For Ba4BiSb (I4mm), the biaxial strain in the (001) plane is varied until the mean nearest-neighbour distance lies within 0.001 Å of 3.620 Å. The mean nearest-neighbour distance at each setting is calculated with PET-OMat-S in UPET 0.3.1. Runs are available only at -3, -2, -1 and 0 %.

At 0 %, the starting point, the result is 3.604 Å. With the first run at an end of the range and its result too low, the remaining candidates lie on one side. -2 % is run next and gives 3.620 Å. This is within the tolerance, and the search ends.